We search 12 crystals of space group P4/mmm that contain oxygen for one whose shear modulus equals 40 GPa within 2 GPa. Each candidate requires a calculation with PBE, carried out in VASP. The table below lists the formation energy of every candidate, taken from earlier calculations.

```
candidate  formation energy (eV/atom)
ZrHfGe2O6                      −2.125
Ba2ScTaO6                      −3.128
BaSrHf2O6                      −3.379
HfAl2GeO6                      −2.378
BaSrZr2O6                      −3.285
Ba2TiSnO6                      −2.660
KTa2AgO6                       −2.332
Ba2TaInO6                      −2.605
TiPbTeO2                       −1.276
BaSn2PbO6                      −1.759
SrCaSn2O6                      −2.122
SrZrAl2O6                      −2.930
```

Among crystals of space group P4/mmm that contain oxygen, a higher formation energy has mostly been found together with a lower shear modulus in earlier results. The search makes use of this.

1. We begin with SrZrAl2O6, which gives 132 GPa.
2. Too high. We move to a higher formation energy and take BaSn2PbO6, whose formation energy is −1.759 eV/atom. The result is 83 GPa.
3. Since the value lies above the target, TiPbTeO2 follows, with its higher formation energy of −1.276 eV/atom. It yields 39 GPa.

The result falls within the tolerance, and the search among the crystals stops here after three runs.